This section describes a search for the thickness of a film with (001) faces at which the calculated mean nearest-neighbour distance of NbSi2 (I4/mmm) equals 2.551 Å within 0.005 Å. All runs used PW91 as implemented in VASP 6.6.1. Runs are available at 4.1, 8.2, 12.2 and 16.3 Å and at no other settings.

Starting at 16.3 Å, we obtain 2.614 Å.

Since the first run was made at an extreme setting and the value obtained was too high, the remaining settings all lie on one side. Of these, 12.2 Å is the next, and it gives 2.589 Å.

As the value moved towards the target without reaching it, we went on to 8.2 Å, where the result is 2.550 Å.

This lies within the tolerance, and the search ends here.

For completeness, the calculations are collected in the following table in chronological order.

```json
[
  {"thickness (Å)": 16.3, "mean nearest-neighbour distance (Å)": 2.614},
  {"thickness (Å)": 12.2, "mean nearest-neighbour distance (Å)": 2.589},
  {"thickness (Å)": 8.2, "mean nearest-neighbour distance (Å)": 2.550}
]
```